To determine at which strain along [1-100] under uniaxial stress the density of SrAgAs (P6_3/mmc) comes to 6.37 g/cm³ (within 0.01 g/cm³), we performed a series of LDA calculations with VASP. Runs can be carried out only at -2.4, -1.2, 0, +1.2 and +2.4 %, with no intermediate settings.

The search starts at 0 % with a result of 6.43 g/cm³. It is known that stretching a crystal usually lowers its density. As the value reached so far is too high, the search moves to the side this points to, where +1.2 % gives 6.40 g/cm³.

A straight line through the last two runs reaches the target at about +2.4 %. The nearest available setting is +2.4 %, which gives 6.37 g/cm³. With this result inside the tolerance, the search stops, having taken three runs in total.